We look for the pressure that gives Al2SiO5 (P-1) an effective hole mass of 2.646 mₑ, to within 0.007 mₑ. Each run is an mBJ calculation in VASP. Before these calculations, the crystal structures had been relaxed with another method, r2SCAN. For this search, the available settings are 0, 1.5, 3 and 4.5 GPa. Values in between cannot be calculated.

The search begins at 0 GPa, with a result of 2.781 mₑ.

The first run used the setting at one end of the range. Its result was too high. Only settings on one side remain, so 1.5 GPa comes next. It gives 2.696 mₑ.

By a straight line through the last two points, the target lies at about 2.4 GPa. The run at 3 GPa, the nearest setting, gives 2.689 mₑ.

The change helped, but the target is not reached yet. Next is 4.5 GPa, further along. It gives 2.646 mₑ.

Close enough. The target of 2.646 mₑ is reached, and the search ends after four runs.